Among crystals of space group P-3m1, one crystal with the wanted maximum zone-centre phonon frequency without LO shift

The task is to find, among 12 crystals of space group P-3m1, one whose maximum zone-centre phonon frequency without LO shift equals 266.8 cm⁻¹ to within 20.0 cm⁻¹. Candidates are calculated one after another with SevenNet-0, using SevenNet. Previous calculations have established the mean nearest-neighbour distance of all the candidates, which are summarised in the table below.

| candidate | mean nearest-neighbour distance (Å) |
|---|---|
| Cs2LiFeF6 | 2.226 |
| Ba2GeTe3 | 3.325 |
| Zr2HfS6 | 2.696 |
| Fe8Ni3Cu | 2.516 |
| Na3I2Cl | 3.085 |
| Ti4Ga2CN | 2.277 |
| ZrHfMo4N6 | 2.212 |
| TaAl4C4 | 2.027 |
| SrCd2P2 | 2.760 |
| Ti4Ru2CN | 2.258 |
| Cr2MoN3 | 2.042 |
| Zr2VCN2 | 2.230 |

Previous results for crystals of space group P-3m1 reveal that the mean nearest-neighbour distance and the maximum zone-centre phonon frequency without LO shift tend to move in opposite directions, those with a larger mean nearest-neighbour distance mostly having a lower maximum zone-centre phonon frequency without LO shift. This helps to narrow the search.

Beginning with Na3I2Cl, the maximum zone-centre phonon frequency without LO shift is found to be 166.6 cm⁻¹. Since the value is too low, the next candidate should have a smaller mean nearest-neighbour distance. SrCd2P2, with 2.760 Å, gives 240.7 cm⁻¹. Linear estimation gives a mean nearest-neighbour distance of about 2.646 Å for the target. Among the candidates left, Zr2HfS6 lies nearest at 2.696 Å, and its result is 268.6 cm⁻¹. That matches the target of 266.8 cm⁻¹, so this crystal is the one being looked for.